For CdTe (zinc blende), the strain along [001] under uniaxial stress is sought at which the transverse strain amounts to 0.462 %, with a tolerance of 0.070 %. Calculations with r2SCAN in the unnamed plane-wave code serve to find it. The settings open to calculation are restricted to -1.6, -0.8, +0.8 and +1.6 %.

A value of 0.324 % results from the first run, at -0.8 %. The value obtained so far is too low. Since a crystal that is stretched in one direction usually shrinks across it, the next run is made at -1.6 %, which gives 0.651 %. The search ends without a setting that satisfies the tolerance. The target of 0.462 % is enclosed by the results for -1.6 % and -0.8 %, two neighbouring settings, and the smaller deviation is found at -0.8 %, where the value is 0.324 %. Linear interpolation places the target at about -1.14 %.